Target: a formation energy of -0.98 eV/atom, within 0.10 eV/atom. Candidates: 13 crystals that contain niobium. Method: PBEsol in GPAW 26.7.0, one candidate per run. Known mean atomic masses of the candidates:

| candidate | structure | mean atomic mass (u) |
|---|---|---|
| NbAlO4 | C2/m | 30.6 |
| NbFeSb | half-Heusler | 90.2 |
| ZrNb3N4 | P-6m2 | 53.2 |
| Nb2V | I4/mmm | 78.9 |
| TiNbN2 | P3m1 | 42.2 |
| LaScTaNbO8 | Cm | 48.8 |
| TaNb2Al7Ni2 | Cm | 56.1 |
| NbRuN | P3m1 | 69.3 |
| NbWC | P3m1 | 96.3 |
| Cs2NbCuSe4 | Fddd | 92.3 |
| TiNbC | P3m1 | 50.9 |
| NbWSi2Ge2 | Cmmm | 79.7 |
| KNaNb2Se6 | Pmm2 | 72.2 |

The choice draws on earlier results for crystals that contain niobium: there, a higher mean atomic mass usually comes with a higher formation energy. First calculated is TiNbN2: -1.15 eV/atom. This is too low, so the next candidate has a higher mean atomic mass: LaScTaNbO8, at 48.8 u. It gives -3.14 eV/atom. The value of LaScTaNbO8 went the wrong way, so the mean atomic mass does not settle the result on its own. The search continues. Since the result lies below the target, Cs2NbCuSe4 comes next, with a higher mean atomic mass of 92.3 u. Its value is -0.97 eV/atom. Cs2NbCuSe4 meets the target with -0.97 eV/atom, after three runs.